The question is at which pressure the mean nearest-neighbour distance of MgZn4O5 (I-4m2) reaches 1.9602 Å, within 0.0020 Å. I answered it with r2SCAN calculations in VASP 6.6.1. Calculations can only be done at 0, 2.5, 5 and 7.5 GPa.

A first calculation at 0 GPa returns 1.9718 Å. So far the value is too high. The next setting follows from the fact that pressure usually brings the atoms closer together, which points to 2.5 GPa. Its result is 1.9610 Å. The value is acceptably close to 1.9602 Å, so no further runs are needed.